Finding a crystal with a chosen minimum direct gap among crystals that contain selenium

We search 10 crystals that contain selenium for a minimum direct gap of 1.422 eV, allowing 0.030 eV either way. One candidate at a time, the minimum direct gap is calculated with GLLB-SC in GPAW 26.7.0. Before these calculations, all structures were relaxed with rVV10. The table below lists the mean atomic mass of each candidate, which is already known.

```
candidate      structure  mean atomic mass (u)
GeSnSeS               Pm                    76
Sn3Pb3Te3SeS2         Cm                   125
Ge3SnTeSe3            Pm                    88
Sc2Ge2Se5          P-3m1                    70
In3GeSbSe7          P3m1                    91
Ge3Sn3Te3SeS2         Cm                    92
Ge2SeS            Pmn2_1                    64
Sn4Se3S               Pm                    93
Ge2TeSe           Pmc2_1                    88
SnPb3TeSe3            Pm                   138
```

For crystals that contain selenium, earlier results point to an opposite trend: a higher mean atomic mass mostly means a smaller minimum direct gap. That trend guides our choice.

1. Starting with Ge2TeSe, we find a minimum direct gap of 1.063 eV.
2. That is too low, so next we take a crystal with a lower mean atomic mass: Sc2Ge2Se5, whose mean atomic mass is 70 u. It gives 1.419 eV.

This is the crystal that meets the target, found after two runs.